At which strain along [100] under uniaxial stress does the mean nearest-neighbour distance of Sn2NF (Pmn2_1) reach 2.2437 Å, within 0.0005 Å? We answer this with calculations using rev-vdW-DF2 in VASP. Runs are available at -3, -2, -1 and 0 % and at no other settings.

To begin, we try -1 %. The result is 2.2467 Å.

A value that is too high can be corrected with some basic physics: stretching a crystal usually moves its atoms apart. So we move to -2 %. This gives 2.2436 Å. That is within the tolerance, and no further runs are needed.